Target: a bulk modulus of 163.0 GPa, within 3.0 GPa, among 12 crystals that contain cobalt. Method: PET-OMat-S in UPET, one candidate per run.

The following values of volume per atom come from earlier calculations on the candidates.

| candidate | structure | volume per atom (Å³) |
|---|---|---|
| Ti2FeCo | Heusler | 13.050 |
| Al5CoNi2PtRu | Amm2 | 12.830 |
| Co4Ni4Si3Ge | Pm | 11.021 |
| Co7Sn4 | P-6m2 | 14.712 |
| Co2RhRu | P4/mmm | 12.290 |
| CoNiW2 | Pmmm | 13.268 |
| ZnCdCo2O4 | Cm | 13.414 |
| Fe2CoPt2Ru3 | Pmm2 | 13.205 |
| Co3Cu4 | R-3m | 11.373 |
| In2CoNiCu2 | P-6m2 | 14.599 |
| CoCuSb4 | Fdd2 | 22.100 |
| LaCoPdSi2 | I-4m2 | 17.357 |

A guide for the search comes from earlier results for crystals that contain cobalt. Within this group, a larger volume per atom mostly goes with a lower bulk modulus. We start with LaCoPdSi2. Its bulk modulus comes out as 113.1 GPa. The result lies below the target, which points to a smaller volume per atom. The next candidate is In2CoNiCu2, with 14.599 Å³, and it gives 117.5 GPa. The value is too low, so the search turns to a smaller volume per atom: Co3Cu4, at 11.373 Å³, gives 163.0 GPa. This value satisfies the tolerance, and the search among the crystals stops with this one.